The target was a mean nearest-neighbour distance of 1.91 Å, with a tolerance of 0.03 Å, and the candidates were 10 crystals of space group Pm. Each run used PET-OMAD-S in UPET 0.3.1 and covered a single candidate. The mean atomic mass of each candidate was already known and was listed in the table below.

```
candidate      mean atomic mass (u)
ScAl3N4                       22.74
Bi2SbAs                      153.66
Pt4SiGe3                     128.29
GaIn5As6                      91.11
Nb3Co3Si2GeSn                 70.30
Al6AsN5                       25.57
Ge6Sn2TeSe7                   84.60
Al2GaBP2N2                    28.06
GaIn2BSb4                     99.65
MgZn2CdO4                     41.43
```

For crystals of space group Pm, earlier results indicated that a higher mean atomic mass mostly went with a larger mean nearest-neighbour distance. We used this to choose among the candidates.

For the first candidate, GaIn5As6, the calculation gave 2.58 Å.

Being too high, the result led to the choice of ScAl3N4, a crystal with a lower mean atomic mass of 22.74 u, which yielded 1.91 Å.

This crystal met the target within the tolerance, and the search ended after two runs.